Target mean nearest-neighbour distance for GeSnO4 (Cmmm): search over biaxial strain in the (001) plane

The aim is to find the biaxial strain in the (001) plane at which the mean nearest-neighbour distance of GeSnO4 (Cmmm) reaches 1.960 Å, within 0.002 Å. This is determined by calculations with CHGNet 0.3.0 in the chgnet package. Calculations are available only at the following settings: -2, -1, 0, +1 and +2 %.

A first calculation at 0 % gives 1.953 Å. It is known that stretching a crystal usually moves its atoms apart. As the value was too low, the search moved to +2 %, and the result was 1.970 Å. From a straight line through the two latest runs, the target lies at about +0.8 %. The nearest setting available is +1 %. It gives 1.961 Å. The result agrees with the target of 1.960 Å within the tolerance, so no further runs were made.